For CdTe (zinc blende), the question is which isotropic strain yields a shortest interatomic distance of 2.863 Å, within 0.006 Å. The answer is sought through PBE calculations performed with the unnamed code. The admissible settings are limited to -3, -2.5, -2, -1, -0.5, 0, +0.5, +1, +1.5, +2, +2.5 and +3 %.

Starting at −1 %, the value obtained is 2.837 Å.

At this stage the result is too low. It is known that stretching the lattice lengthens the bonds. The search therefore moves to +2 %, where the value is 2.923 Å.

On a linear estimate from the last two runs, about −0.09 % is required. The run at 0 %, closest to this, gives 2.866 Å.

This meets the target within the tolerance. The search concludes after three runs.